## A search among films with (11-20) faces for a given ionisation energy

To identify which of 9 films with (11-20) faces has an ionisation energy of 6.10 eV, within 0.05 eV, candidates are calculated singly with PBE in the unnamed code.

For each candidate, the band gap from previous calculations is given in the table below.

| candidate | crystal structure | film | band gap (eV) |
|---|---|---|---|
| GaInN2(11-20) | R3m | 10.2 Å | 0.6 |
| In2PN(11-20) | P3m1 | 7.8 Å | 0.6 |
| MgO(11-20) | wurtzite | 6.6 Å | 3.1 |
| Si2GeC(11-20) | R3m | 3.4 Å | 0.6 |
| YAlO3(11-20) | R-3c | 5.3 Å | 3.9 |
| Al2Ga3Sb5(11-20) | R3m | 4.4 Å | 1.1 |
| CuScO2(11-20) | P6_3/mmc | 8.1 Å | 2.2 |
| GaAlN2(11-20) | P3m1 | 9.5 Å | 2.2 |
| ZnCdTe2(11-20) | P3m1 | 4.5 Å | 2.4 |

In earlier results for films with (11-20) faces, the ionisation energy is mostly higher when the band gap is larger. This relation is used to select the next candidate. The first candidate is CuScO2(11-20), with a calculated ionisation energy of 4.25 eV. The result is too low. The next candidate, YAlO3(11-20), has a larger band gap (3.9 eV) and gives 6.23 eV. This is above the target, so the next candidate has a smaller band gap: MgO(11-20), with a band gap of 3.1 eV. It gives 5.67 eV. Outcome of the screening: no match. Expected range of band gap, from the results and the search rule: 3.1 eV to 3.9 eV. Untried candidates in that range: none. Closest computed value: 6.23 eV, for YAlO3(11-20).